The volume per atom of SnCl4 (P2/c) depends on the biaxial strain in the (001) plane, and the task is to find the setting at which it equals 28.24 Å³ within 0.05 Å³. All calculations use SevenNet-l3i5+D3(BJ) in SevenNet. Runs can be carried out only at 0, +0.8, +1.6 and +2.4 %, so the answer has to be found among these settings.

The initial run is made at 0 % and gives 27.27 Å³. So far the value is too low. Since stretching a crystal usually gives it more volume, the next setting should lie on the side that corrects this, and +1.6 % was chosen. It gave 27.91 Å³. Drawing a straight line through the last two runs places the target near +2.42 %. The closest setting that can be used is +2.4 %, and there the result is 28.25 Å³. With this result the target of 28.24 Å³ is met within the tolerance, and the search ends.